# Finding the share of Se replaced by S that gives GeSe2 (I-42d) a chosen band gap

For GeSe2 (I-42d), the band gap depends on the share of Se replaced by S. The search seeks a band gap of 1.68 eV, within 0.05 eV. The calculations use GPAW with PBE. Structure relaxation was done earlier, with PBEsol. The possible settings are 0, 25, 50, 75 and 100 %. Values between them were not calculated.

The first run, at 25 %, gives 1.52 eV.

This is too low. One run does not show which way to go. A second run is made at 50 %. It gives 1.68 eV. This is close enough to the target. The search took two runs in all.